The target is a density of states near the Fermi level of 1.06 states/eV per atom (within 0.02 states/eV per atom) for RuWO4 (Cmmm). Calculations with PBE in GPAW locate the required thickness of a film with (100) faces. We considered exclusively the values 3.4, 6.8, 10.2 and 13.6 Å.

Initially, at 13.6 Å, the value is 0.60 states/eV per atom. Starting from the outermost setting produced a result that was too low. This leaves one side of the range, and 6.8 Å is tried next, giving 0.76 states/eV per atom. Since the previous step did not go far enough, 3.4 Å is tried and returns 1.07 states/eV per atom. This lies within the tolerance of the target, so the search ends after three runs.

The table below collects every run reported here, ordered as carried out.

| thickness (Å) | DOS within 0.2 eV of the Fermi level (states/eV per atom) |
|---|---|
| 13.6 | 0.60 |
| 6.8 | 0.76 |
| 3.4 | 1.07 |